## Finding the biaxial strain in the (0001) plane at which ScAlGaInO6 (R3) reaches a target band gap

We seek the biaxial strain in the (0001) plane at which the band gap of ScAlGaInO6 (R3) reaches 3.272 eV within 0.030 eV, using calculations with PBE in GPAW. The structures had been relaxed with PBEsol before these calculations. Calculations are available only at -3, -1.5, 0, +1.5 and +3 %.

The first run, at 0 %, gives 3.172 eV.

Too low, but with one run the direction is unknown. A second run at -3 % gives 3.361 eV.

From a straight line through the last two results, the target lies at about -1.6 %. We run at -1.5 %, the nearest setting available, and obtain 3.281 eV.

This meets the target within tolerance, which ends the search.